Finding the right strain along [010] under uniaxial stress for a chosen density in MnCoNi6 (Pmm2)

The question is simple: for which strain along [010] under uniaxial stress does the density of MnCoNi6 (Pmm2) come to 8.588 g/cm³, within a margin of 0.005 g/cm³? Calculations with MEAM in LAMMPS supply the answer. The choice is limited, as the calculations can be carried out only at -1, 0, +1 and +2 %.

Starting at 0 %, we obtain 8.659 g/cm³. Because stretching a crystal usually lowers its density, a value that is too high points towards +2 %. Running that setting yields 8.589 g/cm³. This falls within the tolerance of the target, and the search ends after two runs.